Among 12 crystals of 5 elements, a crystal with an effective electron mass of 0.24 mₑ, within 0.02 mₑ, was sought. The effective electron mass was calculated for one candidate at a time with PBEsol in VASP.

The candidates and their band gaps, as obtained in earlier calculations, are as follows.

| candidate | structure | band gap (eV) |
|---|---|---|
| Li2GeSnN2O2 | Pc | 2.231 |
| Cs2SnPbBr3Cl3 | Pmmm | 0.833 |
| AlGa10InAs2P10 | P1 | 0.476 |
| Al5In3Sb2As2P4 | Cm | 0.537 |
| Cs2CdPbBr5Cl | Pmmm | 0.568 |
| Zn2Cd2Te2SeS | Amm2 | 0.452 |
| Zn2AlGa2InO8 | C2/m | 2.184 |
| KLiTaNbSe6 | R3 | 0.415 |
| NbAlSiGeO8 | I-4m2 | 3.342 |
| Mg2Cd2TeSeS2 | Pm | 0.848 |
| RbKAlAgF6 | F-43m | 2.969 |
| CdSiGeSnO7 | P1 | 2.286 |

For crystals of 5 elements, earlier results indicate that the effective electron mass tends to be larger when the band gap is larger. This was used to select the next candidate.

The search starts with CdSiGeSnO7, which gives 0.30 mₑ. To lower the result, a candidate with a smaller band gap was selected: Zn2AlGa2InO8, with 2.184 eV. It gives 0.24 mₑ. The result matches the target of 0.24 mₑ within the tolerance, so this is the crystal sought.